Which of 11 crystals that contain gold has a maximum zone-centre phonon frequency without LO shift of 297 cm⁻¹, within 10 cm⁻¹? To find out, we run PBE+D3(BJ) calculations in the unnamed plane-wave code, one candidate per run. We can write down the volume per atom for each candidate, since earlier calculations already give it:

```
candidate          volume per atom (Å³)
Au2ICl (Amm2)                    26.704
Au2IBr (Amm2)                    27.969
AuBr (I4_1/amd)                  28.028
GaAuSeS (P-6m2)                  24.087
AuO2 (Cmcm)                      14.128
Au2IF (Amm2)                     21.257
Li3AgAuBr5 (Imm2)                21.423
Au2BrF (I4_1md)                  22.160
Li3AgAuCl5 (Imm2)                18.357
AlAuF4 (Cmmm)                    14.409
Au2BrCl (I4_1md)                 26.327
```

Because earlier results for crystals that contain gold show a larger volume per atom mostly paired with a lower maximum zone-centre phonon frequency without LO shift, the volume per atom guides which candidate to try. We start with Au2BrF, whose maximum zone-centre phonon frequency without LO shift comes out as 381 cm⁻¹. That is too high, so a crystal with a larger volume per atom comes next: GaAuSeS, with a volume per atom of 24.087 Å³. It gives 293 cm⁻¹. This is the crystal that meets 297 cm⁻¹, and we stop.